We determine the share of As replaced by Bi at which BaPd2As2 (P4/mmm) attains a density of 9.36 g/cm³ to within 0.08 g/cm³, using PBEsol in GPAW 26.7.0. The accessible settings are restricted to 0, 25, 50, 75 and 100 %.

The first run, at 25 %, gives 8.27 g/cm³.

With the result below the target and only one point available, a run at 0 % tests the direction. It returns 7.82 g/cm³.

A linear estimate from the last two points places the target near 86 %. We run the closest setting, 75 %, and obtain 9.13 g/cm³.

Right direction, insufficient step: we continue to 100 % and obtain 9.55 g/cm³.

The target of 9.36 g/cm³ is bracketed by the neighbouring settings 75 % and 100 %, and no setting lies in between. Of the two, 100 % comes closer with 9.55 g/cm³, still outside the tolerance. Linear interpolation suggests about 89 %.